## Screening crystals of space group F-43m by electron mean free path at 300 K

Which of 12 crystals of space group F-43m has an electron mean free path at 300 K of 5.27 nm, within 0.40 nm? We calculate the electron mean free path at 300 K for one candidate at a time with PBEsol in the unnamed code. For each candidate, the Drude plasma energy is available from previous calculations and is listed below.

```
candidate,Drude plasma energy (eV)
ZrTiIrMo,5.15
AlAgPtRu,4.87
TaNbW2,8.06
ZrNi4Sn,2.40
ZrZnNi4,2.76
Cu4AgSn,6.71
TiAlCuIr,3.79
HfTaAl4,4.20
AlCuWMo,5.43
TaWMo2,7.10
TiIrWMo,4.37
TiNbRuMo,5.76
```

Earlier results for crystals of space group F-43m show that those with a higher Drude plasma energy mostly have a longer electron mean free path at 300 K, and we use this to guide the choice. The first candidate is TaWMo2, and its electron mean free path at 300 K comes out as 17.79 nm. To bring the result down, we choose ZrNi4Sn, whose Drude plasma energy is lower at 2.40 eV. The calculation gives 2.88 nm. Drawing a straight line through the last two points, we expect the target at a Drude plasma energy of roughly 3.15 eV. ZrZnNi4, with 2.76 eV, is nearest among those left. Its result is 5.32 nm. This is the crystal we were looking for, and the search ends here.